For AlGaIn8As10 (Cm), the volume per atom depends on the strain along [010] under uniaxial stress. This search finds the strain along [010] under uniaxial stress that gives a volume per atom of 27.01 Å³, within 0.03 Å³. The calculations are done with r2SCAN in VASP 6.6.1. The available settings are limited to -2, -1, 0, +1 and +2 %.

A first calculation is made at +1 %. It returns 27.37 Å³. The current value is too high. It is known that stretching a crystal usually gives it more volume. The search therefore moves to 0 %, which gives 27.25 Å³. A linear estimate from the last two runs puts the target near -2.0 %. The closest setting that can be used is -2 %. It gives 26.99 Å³. The result is close enough to the target. The search finishes after three runs.